Calculations in VASP with PBEsol+SOC give the maximum atomic orbital moment of one candidate at a time. The search covers 8 crystals that contain manganese. The target is 0.008 μB, within 0.001 μB. Before these calculations, the crystal structures had been relaxed with another method, HSE06.

Below is the maximum atomic spin moment of each candidate, taken from earlier calculations.

```
candidate           max. spin moment of an atom (μB)
MnSnO3 (R-3)                                    4.46
MnCuAgSiTe4 (I-4)                               4.21
SrMnTeO6 (P312)                                 2.67
SrMnWO6 (P312)                                  2.70
Mn2As2O7 (C2/m)                                 4.49
MnCu2SiS4 (Pmn2_1)                              4.21
SrMnSO6 (P312)                                  2.63
MnCdTe2 (P-4m2)                                 4.29
```

The choice is guided by earlier results. In crystals that contain manganese, a larger maximum atomic spin moment mostly comes with a smaller maximum atomic orbital moment.

1. The search begins with MnSnO3. It gives 0.000 μB.
2. That is too low. So a crystal with a smaller maximum atomic spin moment comes next: MnCuAgSiTe4, whose maximum atomic spin moment is 4.21 μB. It gives 0.041 μB.
3. The value is above the target. Next is MnCdTe2, with a larger maximum atomic spin moment of 4.29 μB. It gives 0.027 μB.

Summary of the search: three runs in total, and no crystal found. Judging by the results and the guiding rule, the wanted maximum atomic spin moment lies between 4.29 μB and 4.46 μB. No untried candidate has a value in this interval. Nearest was MnSnO3, with 0.000 μB.